Locating a wanted substitution energy among point defects in crystals that contain aluminium

The task is to find, among 11 point defects in crystals that contain aluminium, the one with a substitution energy of 2.22 eV within 0.09 eV. Calculations with PBEsol in VASP treat the candidates one by one. Earlier calculations provide the change in volume per atom of every candidate. The table shows these values.

```
candidate    crystal structure                      defect  change in volume (%)
Al2In2SbAs3                R3m  Si-doped, cell of 32 atoms                -2.035
ScAl2InN4                  R3m  Ge-doped, cell of 32 atoms                -1.413
Al4CoPtRu2              P4/mmm  Fe-doped, cell of 32 atoms                -0.810
AlFeCo2                Heusler  Ga-doped, cell of 32 atoms                 0.249
Al2Ga2Sb3As                R3m  Cd-doped, cell of 32 atoms                 0.579
Zr4Al2CN                 P-3m1   O-doped, cell of 32 atoms                -1.149
AlGaInP3                  Imm2  Ge-doped, cell of 30 atoms                 0.874
TiNbAlC                  P-6m2  Si-doped, cell of 32 atoms                -0.807
ScAlN2                    C2/m   S-doped, cell of 48 atoms                 2.344
GaAlAs2                   P3m1  Zn-doped, cell of 36 atoms                -0.234
AlAg                      R-3m  Cu-doped, cell of 32 atoms                -1.037
```

Among point defects in crystals that contain aluminium, a larger change in volume per atom mostly goes with a higher substitution energy, according to earlier results. The search uses this to choose candidates. The search starts with Fe-doped Al4CoPtRu2, whose substitution energy comes out at 0.61 eV. Too low. A candidate with a larger change in volume per atom follows, namely Cd-doped Al2Ga2Sb3As at 0.579 %, and yields 0.71 eV. The value is too low, so S-doped ScAlN2, with a larger change in volume per atom of 2.344 %, comes next and gives 2.23 eV. The search ends here, after three runs, with this crystal as the answer.